Goal of this workflow: an in-plane stress of −1.5 GPa (within 0.2 GPa) for As (R-3m), reached by adjusting the biaxial strain in the (0001) plane. Each run is an r2SCAN+D3(BJ) calculation in VASP. Only the following settings are available for runs: -2.4, -1.2, +1.2 and +2.4 %.

To begin, we calculate at +1.2 %. The result is 1.7 GPa.
Running −1.2 % next gives −1.5 GPa. This setting was chosen because the value was too high and more stretching needs more tensile stress.
This is within the tolerance of the target, so the search stops here.